The question is: what pressure brings the density of SiO2 (rutile) to 4.385 g/cm³, to within 0.004 g/cm³? The calculations use BKS in LAMMPS. Runs can be done at 0, 2, 4 and 8 GPa, and at no other setting.

Starting at 8 GPa, the calculation gives 4.442 g/cm³. At this point the result is too high. It is known that pressure raises the density. Applying this, the next setting is 4 GPa, and the run gives 4.403 g/cm³.

A straight line through the last two runs reaches the target at about 2.2 GPa. The nearest available setting is 2 GPa, and it gives 4.382 g/cm³. The result meets the target of 4.385 g/cm³ within the tolerance. The search stops here.

The runs described in this section appear in the table below, in the order in which they were carried out.

```
pressure (GPa),density (g/cm³)
8,4.442
4,4.403
2,4.382
```